## Finding the share of I replaced by Cl that gives KI (rock salt) a set band gap

We calculate the band gap of KI (rock salt) with PBEsol in FLEUR MaX-R8.1 at several values of the share of I replaced by Cl until it equals 5.0 eV within 0.1 eV. Only the settings 0, 25, 50, 75 and 100 % are available for runs.

The first run, at 75 %, gives 4.5 eV. The value falls short of the target. A second run at 100 %, to find the direction, gives 5.1 eV. This lies within the tolerance. Done after two runs. Between the runs, an interpolation puts exactly 5.0 eV at about 95.8 %.